Calculations with MACE-MPA-0 in MACE are used to identify, among 13 crystals of four elements, a crystal with a transverse speed of sound of 2.83 km/s, within 0.10 km/s. Candidates are taken one at a time. The mean atomic mass of each candidate is already known and is listed below.

| candidate | mean atomic mass (u) |
|---|---|
| La2TiSnO6 (R-3) | 54.0 |
| Zr4VCr2N7 (C2/m) | 44.1 |
| HfGeN2O (Cc) | 59.0 |
| Al3NiPtRu (P4mm) | 72.6 |
| NaLiAg8Cl10 (P-1) | 62.4 |
| Tl3AsSeS2 (Cm) | 118.7 |
| Cu6BiSbTe8 (Amm2) | 108.3 |
| Ti7CrCN3 (C2) | 36.8 |
| CrFeCoNi (Pmm2) | 56.4 |
| LaYAl2O6 (R-3) | 37.8 |
| AlGa3Sb2P2 (Amm2) | 67.7 |
| YAl2Cu3O6 (C2/m) | 35.8 |
| CrFeNiCu (P4mm) | 57.5 |

Among crystals of four elements, earlier calculations indicate that those with a higher mean atomic mass generally have a lower transverse speed of sound, and the selection was made on this basis.

Starting with NaLiAg8Cl10, the calculated value is 1.12 km/s. The value falls short of the target. The next candidate therefore has a lower mean atomic mass: YAl2Cu3O6, at 35.8 u, which gives 3.46 km/s. A linear estimate from the last two results places the target near a mean atomic mass of 43.0 u. The closest remaining candidate is Zr4VCr2N7 (44.1 u), which gives 3.93 km/s. Contrary to the rule of thumb, Zr4VCr2N7 gives a value further from the target. The mean atomic mass is therefore not the sole factor, and the search goes on. Since the result is too high, CrFeNiCu is chosen next for its higher mean atomic mass of 57.5 u. Its calculated value is 2.83 km/s. Its value lies within the tolerance, and it is thus the crystal sought.